## Tuning the mean nearest-neighbour distance of MoSiC2 (P3m1) by biaxial strain in the (10-10) plane

Here we look for the biaxial strain in the (10-10) plane at which the mean nearest-neighbour distance of MoSiC2 (P3m1) equals 1.9086 Å, within 0.0007 Å, based on LDA calculations in Quantum ESPRESSO 7.5. Runs are available only at the following settings: 0, +0.8, +1.6 and +2.4 %.

Starting at 0 %, the calculation gives 1.9004 Å. At this point the value is too low. We know that stretching a crystal usually moves its atoms apart. Following that, the next choice is +0.8 %, and the result is 1.9043 Å. A straight line through the last two runs reaches the target at about +1.68 %. The nearest available setting is +1.6 %, which gives 1.9090 Å. The result lies within the tolerance, and the search is finished.